Searching among films that contain nickel for a target maximum atomic spin moment

Using WC in FLEUR, we compute the maximum atomic spin moment of 12 films that contain nickel one by one until a candidate reaches 1.7 μB within 0.1 μB. The crystal structures come from a prior relaxation with PBE. The table below gives the density of states near the Fermi level of every candidate from earlier calculations.

```
candidate        crystal structure                     film  DOS within 0.2 eV of the Fermi level (states/eV per atom)
Ni2Pd7(110)                      –  12 Å, Ni at the surface                                                      1.753
CoNiPt(001)                      –  13 Å, Pt at the surface                                                      1.274
MnNi2Mo(001)                     –  11 Å, Mn at the surface                                                      1.177
Ti4Ta2Ni3(111)                   –  10 Å, Ta at the surface                                                      1.815
Ni2WMo(001)                      –   11 Å, W at the surface                                                      1.539
Ni2Pd3Pt5(101)                   –  11 Å, Ni at the surface                                                      1.961
Fe2Ni2W(0001)                    –    8 Å, W at the surface                                                      1.115
Ni2CuIr(110)                  Pmmm                    8.5 Å                                                      1.527
Ni2Au3(111)                      –  12 Å, Ni at the surface                                                      1.535
Ni2Cu3Au(001)                    –  13 Å, Ni at the surface                                                      1.010
FeNi(110)                        –   8 Å, Ni at the surface                                                      0.999
Co2Ni2PdPt(001)                  –  13 Å, Pd at the surface                                                      1.294
```

The choice of candidates follows a trend seen in earlier results for films that contain nickel. In these, a higher density of states near the Fermi level usually comes with a smaller maximum atomic spin moment.

Our first calculation, for Fe2Ni2W(0001), gives 2.4 μB. To bring the value down, we move to Co2Ni2PdPt(001), which has a higher density of states near the Fermi level (1.294 states/eV per atom). Its result is 1.9 μB. The result lies above the target, which points to Ni2CuIr(110) with its higher density of states near the Fermi level of 1.527 states/eV per atom. It yields 0.4 μB. The search ends here without a match. Taken together with the rule that guides the search, the results so far place the wanted crystal at a density of states near the Fermi level between 1.294 states/eV per atom and 1.527 states/eV per atom, yet none of the untried candidates lies in that range. The closest result is that of Co2Ni2PdPt(001), with 1.9 μB.